The question here is which of 11 crystals that contain arsenic has a band gap of 1.83 eV, within 0.07 eV. The band gap is calculated with HSEsol in VASP, one candidate at a time. These calculations start from structures previously relaxed with r2SCAN. The following table gives the known mean atomic mass for every candidate.

| candidate | structure | mean atomic mass (u) |
|---|---|---|
| Al2AsP | P-4m2 | 40.0 |
| CoAsS | Pmn2_1 | 55.3 |
| SiPbAs2 | I-42d | 96.3 |
| In6As5P | Pm | 91.2 |
| SbAs | R3m | 98.3 |
| GaIn2AsP2 | Cc | 72.7 |
| AlGa3As3N | Pmm2 | 59.4 |
| Ga2AsP | P3m1 | 61.3 |
| Ga2AsP | R3m | 61.3 |
| ZnAlAsSe | R3m | 61.6 |
| Al5GaAs3P3 | P3m1 | 43.5 |

Earlier results for crystals that contain arsenic show that those with a higher mean atomic mass mostly have a smaller band gap. This guides the choice of the next candidate.

The search opens with Ga2AsP (P3m1), whose band gap is 1.55 eV.

That falls short, so a crystal with a lower mean atomic mass is next. For CoAsS, with a mean atomic mass of 55.3 u, we find 0.66 eV.

With CoAsS the result moved away from the target, so the mean atomic mass does not account for everything. Since the result is too low, we move to Al2AsP, whose mean atomic mass of 40.0 u is lower. Its result is 1.85 eV.

This is the crystal that was sought, so the search ends here.